# Finding the biaxial strain in the (010) plane that gives Ni7PdSi8 (Pm) a chosen in-plane stress

For Ni7PdSi8 (Pm), which biaxial strain in the (010) plane gives an in-plane stress of 1.08 GPa, within 0.10 GPa? We answer this with calculations in MACE 0.3.16, using MACE-MPA-0. A run may be requested at -1, -0.5, +0.5 and +1 %, but not at any other setting.

The first run, at −1 %, gives −1.22 GPa. The current value is too low. It is known that more stretching needs more tensile stress, so the appropriate next step is −0.5 %, for which the value is −0.62 GPa. A straight line through the last two runs reaches the target at about +0.92 %. The nearest available setting is +1 %, which gives 1.31 GPa. One result at −0.5 % and another at +1 % lie on either side of the target, so we take +0.5 %, which lies between them. The result is 0.65 GPa. Since +0.5 % and +1 % are adjacent settings whose results lie on opposite sides of 1.08 GPa, and neither is close enough, no setting satisfies the tolerance. The best available is +1 %, which gives 1.31 GPa. Linear interpolation suggests the target would lie at about +0.83 %.

Below, the runs just described are listed in the order in which they took place.

```json
[
  {"strain (%)": -1, "in-plane stress (GPa)": -1.22},
  {"strain (%)": -0.5, "in-plane stress (GPa)": -0.62},
  {"strain (%)": 1, "in-plane stress (GPa)": 1.31},
  {"strain (%)": 0.5, "in-plane stress (GPa)": 0.65}
]
```